### A target maximum zone-centre phonon frequency without LO shift among crystals of space group P3m1

The task is to find, among 8 crystals of space group P3m1, a crystal with a maximum zone-centre phonon frequency without LO shift of 513 cm⁻¹, to within 10 cm⁻¹. Each candidate is calculated separately with SevenNet-l3i5+D3(BJ) in SevenNet 0.13.0.

We start from values found in earlier calculations. The following table gives the volume per atom for each candidate.

```
candidate	volume per atom (Å³)
Pb2I3Br	40.4
LaLuO3	14.4
Al4Se3S	24.2
ZnCd3Te2Se2	30.1
Cd3Sn3Se5S	31.8
GaIn3Se4	28.5
HfSnSe3S	24.5
Zn3PbTe4	31.9
```

We can make use of earlier results for crystals of space group P3m1. In those, the volume per atom and the maximum zone-centre phonon frequency without LO shift mostly move in opposite directions, so a larger volume per atom points to a lower maximum zone-centre phonon frequency without LO shift.

First in line is Zn3PbTe4. The calculated maximum zone-centre phonon frequency without LO shift is 183 cm⁻¹. Too low. To bring the value up, we move to a smaller volume per atom. The next candidate is LaLuO3 with 14.4 Å³, and it gives 517 cm⁻¹. This crystal meets the target of 513 cm⁻¹. The search took two runs.